Calculations with LDA in VASP were run on one candidate at a time to find which of 14 crystals of three elements had a minimum direct gap of 0.470 eV, within 0.100 eV. For each candidate, mean nearest-neighbour distance was available from earlier calculations and is shown here.

```
candidate  structure  mean nearest-neighbour distance (Å)
ScSbTe3           C2                                2.869
NaZnAs        P4/nmm                                2.684
Ge5SnN8         R-3m                                1.931
Al3BN4         P-43m                                1.725
Li3BrO         Pm-3m                                2.102
HfSiC2          P3m1                                1.935
Cd5HgTe6        P3m1                                2.782
ZnSnN2        P2_1/c                                2.011
MgHgTe2          R3m                                2.771
SnSiO4            C2                                1.690
Zn3SeS2         Imm2                                2.314
MgCdS2         P-4m2                                2.443
Sn3Se2S4         P-1                                2.590
Zn2SeS         P-4m2                                2.336
```

Candidates were picked using a trend seen in earlier results for crystals of three elements, where those with a larger mean nearest-neighbour distance mostly showed a smaller minimum direct gap.

1. For the first candidate, Sn3Se2S4, the calculated minimum direct gap was 1.012 eV.
2. The value was too high. The search moved to a larger mean nearest-neighbour distance with MgHgTe2 (2.771 Å), which gave 0.259 eV.
3. A straight line through the last two results put the target at a mean nearest-neighbour distance of about 2.720 Å. Of the remaining candidates, NaZnAs came nearest, with 2.684 Å, and it gave 0.487 eV.

The tolerance was met with this crystal, and the search ended.